Among 10 crystals that contain magnesium, we look for one whose maximum zone-centre phonon frequency without LO shift equals 317.1 cm⁻¹, within 10.0 cm⁻¹, calculating one candidate after another with MACE-MPA-0 in MACE.

Earlier calculations give the bulk modulus of each candidate, as listed below.

```
candidate	structure	bulk modulus (GPa)
Mg4Cu4AsP3	P-43m	77.83
Mg2SiSnP4	C2	77.11
MgSnS2	P4/mmm	55.42
Li3Mg2	C2/m	24.19
Sr2MgBiO6	Fm-3m	98.98
LiMg2Sc3In2	P-4m2	50.41
Mg2ZnCdTe4	Pm	36.42
Mg6ZnCdO8	C2/m	146.88
MgGa2P2	R-3m	71.35
MgTi2Ga	I-4m2	94.02
```

Among crystals that contain magnesium, a higher bulk modulus mostly goes with a higher maximum zone-centre phonon frequency without LO shift, according to earlier results. The search uses this to choose among the candidates.

A calculation on Mg6ZnCdO8 opens the search and returns 576.9 cm⁻¹. The result lies above the target. We move to a lower bulk modulus and take MgTi2Ga (94.02 GPa), which yields 310.8 cm⁻¹. That identifies the crystal in question, which ends the search after two runs.